**Finding the biaxial strain in its plane that gives SnPbO2 (single layer) the wanted band gap**

For SnPbO2 (single layer), we search for the biaxial strain in its plane that gives a band gap of 2.34 eV, within 0.02 eV. Each run uses WC in Quantum ESPRESSO 7.5. We pick the answer from 0, +1, +2 and +4 %, because those are the only settings we can run.

We begin with 0 %, which gives 2.58 eV. Our first run sits at an extreme setting, and its value comes out too high. Only settings on one side remain, so we try +1 % next, which gives 2.46 eV. A straight line through the last two points meets the target at roughly +2.0 %. At +2 %, the nearest setting, we get 2.34 eV. With this result inside the tolerance, the search is complete.